Aim: the pressure that brings the minimum direct gap of Li3BiS3 (R3c) to 2.44 eV, within 0.03 eV. Method: PBEsol in GPAW. The protocol allows runs at 0, 5, 10, 15 and 20 GPa and at no other settings.

My first calculation is at 0 GPa, with a result of 2.69 eV. Because the starting setting was already at the edge of the range and its result was too high, the search can only move in one direction. I take 10 GPa and obtain 2.29 eV. Drawing a straight line through the last two runs puts the target at roughly 6.3 GPa. I take 5 GPa, the nearest available, and get 2.45 eV. The run at 5 GPa, with 2.45 eV, meets the target of 2.44 eV. The search is finished after three runs.